# A screen of crystals that contain oxygen for a chosen maximum zone-centre phonon frequency without LO shift

We search 9 crystals that contain oxygen for one with a maximum zone-centre phonon frequency without LO shift of 487.70 cm⁻¹, within 10.00 cm⁻¹, computing candidates one by one with PBEsol in VASP 6.6.1.

Earlier calculations give the mean nearest-neighbour distance of each candidate, listed below.

```
candidate            mean nearest-neighbour distance (Å)
ZrHfTeO3 (Pmm2)                                    2.167
CeSO (half-Heusler)                                2.605
Nb2SnO6 (P-3m1)                                    2.055
Ba2TaBiO6 (R-3)                                    2.174
HfO2 (Pnma)                                        2.127
K2SrSb2O7 (I4/mmm)                                 2.138
HfTiO4 (F-43m)                                     1.828
HfTiPb2O6 (P4mm)                                   2.044
YOF (R-3m)                                         2.304
```

The choice is guided by earlier results for crystals that contain oxygen: where the mean nearest-neighbour distance is larger, the maximum zone-centre phonon frequency without LO shift is mostly lower.

1. The first candidate is Ba2TaBiO6, with a maximum zone-centre phonon frequency without LO shift of 763.39 cm⁻¹.
2. With the result too high, we turn to CeSO, which has a larger mean nearest-neighbour distance (2.605 Å). Result: 325.01 cm⁻¹.
3. Below target, so we choose a smaller mean nearest-neighbour distance. YOF (2.304 Å) gives 482.44 cm⁻¹.

Here the search ends, since this is the crystal that was looked for.